Matching a set band gap: survey of crystals that contain gallium

Which of 15 crystals that contain gallium has a band gap of 2.126 eV, within 0.200 eV? Candidates are calculated one by one, using GLLB-SC in GPAW. The crystal structures were relaxed beforehand with PBEsol.

For guidance, the mean atomic mass of each candidate, already known, is tabulated below.

| candidate | mean atomic mass (u) |
|---|---|
| ZnGa2Se4 (Ama2) | 74.39 |
| GaBAs2 (P-4m2) | 57.59 |
| GaAlN2 (Pmn2_1) | 31.18 |
| Ga3AsP2 (Imm2) | 57.67 |
| Al5GaN6 (P31m) | 24.06 |
| ScGaO3 (R3c) | 32.54 |
| ScGaN2 (P-3m1) | 35.67 |
| AlGaIn2P4 (Pm) | 56.28 |
| Y2GaInO6 (P-6m2) | 45.83 |
| GaCuO2 (Pna2_1) | 41.32 |
| K2GaAgCl6 (Fm-3m) | 46.85 |
| GaInN2 (Pmc2_1) | 53.14 |
| Al3GaO6 (Pm) | 24.67 |
| NaGaO2 (R-3m) | 31.18 |
| Ga2In2AsP3 (Pmm2) | 67.12 |

Earlier results for crystals that contain gallium show that those with a higher mean atomic mass mostly have a smaller band gap. This guides the choice of candidates.

The first candidate is GaBAs2, with a band gap of 0.628 eV.

The value falls short of the target. We therefore moved to K2GaAgCl6, whose mean atomic mass is lower at 46.85 u, and obtained 1.967 eV.

That matches the target of 2.126 eV, so this is the crystal being looked for.